# Crystals that contain indium screened by band gap

The search covers 16 crystals that contain indium. Goal: a band gap of 1.32 eV, within 0.06 eV. Each candidate is run separately with PW91 in FLEUR. These calculations used structures already relaxed with PBEsol. For all candidates, the mean atomic mass is available beforehand:

\begin{tabular}{lrr}
\hline
candidate & structure & mean atomic mass (u) \\
\hline
Ga2InBi3 & P3m1 & 147 \\
LuMgIn3Tl3 & P-4m2 & 145 \\
In3Au2Bi & R3m & 158 \\
Na3In2F5 & I4/mmm & 39 \\
In2CuO4 & I4/mmm & 51 \\
Sc4Al3InN8 & P2/m & 30 \\
ScInN2 & R3m & 47 \\
Sc2Al2InN5 & Immm & 33 \\
InAu3 & Pmmn & 176 \\
InP & zinc blende & 73 \\
Al2InAs3 & P3m1 & 66 \\
Sc4InN5 & R-3m & 36 \\
TmInAg2 & Heusler & 125 \\
Sc4InN5 & C2/m & 36 \\
InAlN2 & Pmc2\_1 & 42 \\
InAlN2 & P3m1 & 42 \\
\hline
\end{tabular}

In earlier results on crystals that contain indium, mean atomic masses and band gaps mostly move in opposite directions: a higher mean atomic mass, a smaller band gap. That guides the choice.

1. In3Au2Bi comes first, with a band gap of 0.00 eV.
2. The last result is below the target, so the search moves to a lower mean atomic mass. ScInN2, with 47 u, gives 1.34 eV.

The search ends with ScInN2, at 1.34 eV, after two runs.